Finding the share of Se replaced by S that gives InSbTe2Se (single layer) a chosen mean nearest-neighbour distance

I tried to determine the share of Se replaced by S at which InSbTe2Se (single layer) reaches a mean nearest-neighbour distance of 2.8322 Å, allowing a deviation of 0.0020 Å. All runs were done with PET-OMAD-S in UPET. The settings available to me were 0, 33.3, 66.7 and 100 %, and no others.

For a starting point I chose 33.3 %. This gave 2.8420 Å. The value was above the target, but with only one run I did not know in which direction to change the setting. I therefore tried 66.7 % next and got 2.8332 Å. The result is within the tolerance, which ended the search after two runs.